This section describes how I searched for the pressure at which the mean nearest-neighbour distance of TaNb3N4 (P3m1) equals 2.1645 Å within 0.0008 Å, with calculations at the LDA level in VASP. Only 0, 3, 6 and 9 GPa can be used as settings.

The first run, at 0 GPa, gives 2.1810 Å. I found the value to be too high. As pressure usually brings the atoms closer together, the next setting to try was 6 GPa, and it gave 2.1702 Å. Drawing a straight line through the two most recent results puts the target at roughly 9.2 GPa. The nearest setting I can use is 9 GPa. It gives 2.1650 Å. That is close enough to the target of 2.1645 Å, and no further runs were needed.